### Tuning the formation energy of V3MoO8 (Cm) through the share of V replaced by Ta

To find the share of V replaced by Ta at which V3MoO8 (Cm) attains a formation energy of -2.24 eV/atom, within 0.02 eV/atom, we performed a series of PBE calculations with the unnamed code. Since runs are possible only at 0, 33.3, 66.7 and 100 %, the answer is restricted to these values.

An initial calculation at 100 % yields -2.36 eV/atom. The opening run used an extreme setting and fell short of the target. This left settings on only one side to test, so 33.3 % was tried next and yielded -2.30 eV/atom. The direction of the last step was correct, but its size was insufficient. A run further along, at 0 %, gives -2.21 eV/atom. The target of -2.24 eV/atom falls between the results obtained at 0 % and 33.3 %, which are neighbours among the available settings. Neither result is within the tolerance, however, and the search therefore found no setting. The closest is 0 %, which gave -2.21 eV/atom, while linear interpolation puts the crossing at about 11 %.